10 crystals that contain tin. Looking for a minimum direct gap of 3.59 eV (within 0.10 eV). One calculation per candidate, HSE06 in VASP. Before these runs, all structures were relaxed with PBEsol. Table of candidates with their known mean atomic mass:

```
candidate    structure  mean atomic mass (u)
Mg4ZrSnO8         P2/m                  31.1
GeSnTeS            R3m                  87.8
Li2SnBr4Cl2     I4/mmm                  58.1
Ca2TiSnO6       P4/mmm                  34.3
Sc2Sn2O7         Fd-3m                  39.9
Ti4Zn3SnO12       Im-3                  34.9
HfSn3O8           Cmmm                  55.2
Ba2ZrSnO6        Fm-3m                  58.1
Sr2HfSnS6        P-3m1                  66.5
ScInSiSnO7          P1                  38.1
```

Earlier results on crystals that contain tin: as the mean atomic mass rises, the minimum direct gap mostly falls. A higher mean atomic mass usually means a smaller minimum direct gap. This guides which candidate to try.

Started with ScInSiSnO7. Got 4.66 eV.

Too high. Next comes HfSn3O8, whose mean atomic mass is higher at 55.2 u. Its result is 3.60 eV.

So this crystal meets the target of 3.59 eV. Search finished after two runs.